We calculate the minimum direct gap of 12 single layers one by one with rSCAN in VASP 6.6.1 until one lands within 0.1 eV of 4.1 eV. The following table gives the mean nearest-neighbour distance of the candidates, taken from earlier calculations.

\begin{tabular}{lr}
\hline
candidate & mean nearest-neighbour distance (Å) \\
\hline
CuCl & 2.38 \\
GeSe & 2.54 \\
ZrTe2 & 2.93 \\
BiSb3Te3Se3 & 2.89 \\
AlAs & 2.34 \\
PbSe & 2.79 \\
BiAs3Te3Se3 & 2.68 \\
InSbTe2Se & 2.90 \\
SnSe & 2.72 \\
InBiTe2Se & 2.96 \\
BiSbS3 & 2.74 \\
AlN & 1.79 \\
\hline
\end{tabular}

Among single layers, those with a larger mean nearest-neighbour distance mostly have a smaller minimum direct gap, according to earlier results. We use this to choose the next candidate.

First, InBiTe2Se yields 1.2 eV.

To raise the value, we pick a crystal with a smaller mean nearest-neighbour distance, AlN at 1.79 Å. It gives 4.1 eV.

That result matches the target within the tolerance, and this crystal is the one the search looks for.